# Screening of crystals of space group Cmcm for a target shear modulus

The search covers 9 crystals of space group Cmcm, with the aim of finding a shear modulus of 14.85 GPa (tolerance 1.00 GPa). Candidates were calculated one after another with SevenNet-0 in SevenNet 0.13.0. The volume per atom of each candidate, taken from earlier calculations, is listed below.

```json
[
  {"candidate": "TaPO4", "volume per atom (Å³)": 11.27},
  {"candidate": "MgZr2O5", "volume per atom (Å³)": 13.94},
  {"candidate": "TiVO4", "volume per atom (Å³)": 12.52},
  {"candidate": "Ti2AlO5", "volume per atom (Å³)": 11.15},
  {"candidate": "GdCN2F", "volume per atom (Å³)": 12.49},
  {"candidate": "ZrHfAl6", "volume per atom (Å³)": 17.33},
  {"candidate": "Ti2GaFeCo2", "volume per atom (Å³)": 13.00},
  {"candidate": "FeNi2", "volume per atom (Å³)": 11.06},
  {"candidate": "BaSO4", "volume per atom (Å³)": 17.65}
]
```

Among crystals of space group Cmcm, a larger volume per atom has mostly gone with a lower shear modulus in earlier results, and the selection was made accordingly.

Starting with TiVO4, the shear modulus comes out as 28.83 GPa. Too high. Moving to a larger volume per atom, the next candidate is Ti2GaFeCo2 (13.00 Å³), which yields 44.28 GPa. Ti2GaFeCo2 moved the result away from the target. The volume per atom thus does not fully govern the outcome, and the search was continued. Since the value exceeds the target, BaSO4 was taken next because of its larger volume per atom of 17.65 Å³. The result is 15.27 GPa. With this result within the tolerance, the search is complete. It required three runs.